**Adjusting pressure to reach a target lattice parameter c for AlB2P3 (Cmcm)**

Which pressure gives AlB2P3 (Cmcm) a lattice parameter c of 6.3720 Å, within 0.0300 Å? Each run is a rev-vdW-DF2 calculation in VASP. Only the settings 0, 1, 2 and 3 GPa are open for runs.

Run 1 at 0 GPa yields 6.9291 Å. So far the result is too high. Because pressure usually shortens the lattice parameters, the search moves to 1 GPa. The result there is 6.7058 Å.

Right direction, not far enough. Next at 3 GPa: 6.3772 Å. That lies close enough to the target of 6.3720 Å, and the search stops here after three runs.